**Target band gap search across crystals of space group Pm that contain selenium**

This search covers 9 crystals of space group Pm that contain selenium. The aim is a band gap of 0.407 eV, within 0.020 eV, calculated with PBE+D3(BJ) in CP2K, one crystal after another.

The volumes per atom of the candidates come from earlier calculations and are listed below.

```
candidate	volume per atom (Å³)
GaInSe2	26.97
Zn4Te2SeS	24.77
Bi4Sb4Te5SeS6	28.09
Bi4Sb4Te3Se3S6	27.35
Hg4Te2SeS	31.78
Zn3HgSe4	24.33
Cd4TeSeS2	28.33
Sn4Te2SeS5	25.34
In4SeS3	24.10
```

The choice follows a trend from earlier results: in crystals of space group Pm that contain selenium, the volume per atom and band gap mostly move in opposite directions, so a larger volume per atom points to a smaller band gap.

Cd4TeSeS2 goes first, with a band gap of 0.262 eV. That is too low, so we move to a crystal with a smaller volume per atom: GaInSe2, at 26.97 Å³. It gives 0.398 eV. This is the crystal we want, and the search ends.